The strain along [0001] under uniaxial stress at which the volume per atom of LaInO3 (R-3c) reaches 14.335 Å³, within 0.020 Å³, is sought by calculations with MACE-MPA-0 in MACE. No settings other than -2, -1, 0, +1 and +2 % were considered in the runs.

The first calculation, at 0 %, results in 14.410 Å³.

It is known that stretching a crystal usually gives it more volume. As the current value is too high, -2 % is run next and gives 14.246 Å³.

Linear estimation from the last two results gives about -0.9 %. At -1 %, the nearest setting available, 14.328 Å³ is obtained.

The target of 14.335 Å³ is met within the tolerance, and the search is stopped.

The complete sequence of runs is given in the table below.

\begin{tabular}{lr}
\hline
strain (\%) & volume per atom (Å³) \\
\hline
0 & 14.410 \\
-2 & 14.246 \\
-1 & 14.328 \\
\hline
\end{tabular}